At what strain along [001] under uniaxial stress does the mean nearest-neighbour distance of Ba3ZrSn2O9 (P4/mmm) come to 2.2515 Å, within 0.0005 Å? This is answered by calculations with PET-OMat-S+D3(BJ), carried out in UPET. Within this data set, results can only be looked up at -0.5, 0, +0.5 and +1 %.

The search starts at +0.5 %, where the result is 2.2584 Å. The value so far is too high. Since stretching a crystal usually moves its atoms apart, the next run uses 0 %, which gives 2.2549 Å.

A linear estimate from the last two runs gives about -0.49 %. The next run is therefore at -0.5 %, the nearest available setting, and the result is 2.2512 Å. The result is within the tolerance, so the search stops here.

For reference, every run mentioned so far is collected in the following table in the order it was carried out.

```
strain (%)  mean nearest-neighbour distance (Å)
0.5                                      2.2584
0                                        2.2549
-0.5                                     2.2512
```